# A search of point defects in crystals that contain zirconium for a specified maximum gap near the Fermi level

We sought, among 10 point defects in crystals that contain zirconium, a crystal with a maximum gap near the Fermi level of 1.75 eV to within 0.06 eV. Candidates were calculated one after another with PBE+D3(BJ) using VASP 6.6.1.

Earlier calculations provide the distance to the site's neighbours for all candidates, as summarised below.

\begin{tabular}{lrrr}
\hline
candidate & crystal structure & defect & mean distance to neighbours (Å) \\
\hline
ZrCl4 & P2/c & I-doped, cell of 30 atoms & 2.93 \\
ZrHfSnS6 & P3m1 & La-doped, cell of 36 atoms & 2.76 \\
ZrSnSe3S & Cm & Ta-doped, cell of 36 atoms & 2.56 \\
Zr2HfSeS5 & P3m1 & Br-doped, cell of 36 atoms & 2.78 \\
ZrTiI2N2 & Pmm2 & Se-doped, cell of 24 atoms & 2.72 \\
ZrHf2SeS5 & P3m1 & I-doped, cell of 36 atoms & 2.92 \\
ZrSe2 & CdI2 type & Sb-doped, cell of 27 atoms & 2.79 \\
ZrPtS4 & P3m1 & 2.78\% Cl & 2.68 \\
ZrHfS4 & P-3m1 & Cl-doped, cell of 36 atoms & 2.68 \\
ZrNCl & R-3m & Br-doped, cell of 24 atoms & 3.03 \\
\hline
\end{tabular}

Among point defects in crystals that contain zirconium, a larger distance to the site's neighbours has mostly been found together with a larger maximum gap near the Fermi level in earlier results, and the selection of candidates was guided accordingly.

For Cl-doped ZrHfS4, the first candidate, the calculation yields 0.54 eV. The value lies below the target. The next candidate, I-doped ZrHf2SeS5, has a larger distance to the site's neighbours of 2.92 Å and gives 0.55 eV. With the value below the target, the search moved to Br-doped ZrNCl, a crystal with a larger distance to the site's neighbours (3.03 Å), which gives 1.72 eV. As this value matches the target within the tolerance, the search ends with this crystal, after three runs in total.